I looked for the pressure that brings the volume per atom of Sc2GeTe2Se2 (Imm2) to 25.54 Å³, within 0.08 Å³, using PBE in Quantum ESPRESSO and trying one setting after another. I should add that I can only run the calculations at 0, 1, 2, 3 and 4 GPa and at nothing in between.

I started at 0 GPa and got 26.67 Å³. Since the value was too high and pressure lowers the volume per atom, the sensible next step was 2 GPa. It gave 25.69 Å³. The change was in the right direction, only too small, so I moved further to 4 GPa. That gave 24.88 Å³. Because the target falls between the values at 2 GPa and 4 GPa, the obvious next setting was 3 GPa, which gave 25.27 Å³. The search ended without a match. The target of 25.54 Å³ lies between the results for the neighbouring settings 2 GPa and 3 GPa, but neither comes within the tolerance. 2 GPa is the closer one, giving 25.69 Å³. Interpolating linearly between the two, the target would be reached at about 2.4 GPa.